**Memo: biaxial strain in the (0001) plane needed to reach a target mean nearest-neighbour distance for TaNb5C6 (P-6)**

The task is to locate the biaxial strain in the (0001) plane at which TaNb5C6 (P-6) reaches a mean nearest-neighbour distance of 2.1616 Å, with a tolerance of 0.0008 Å. Calculations were done with r2SCAN in VASP 6.6.1. Only the following settings can be checked: -1, 0, +1 and +2 %.

Run 1 was made at 0 % and gave 2.1657 Å.

The value so far is too high. Since stretching a crystal usually moves its atoms apart, the next run moves to -1 %, which gives 2.1621 Å.

That is within tolerance of the target, so the search stops here.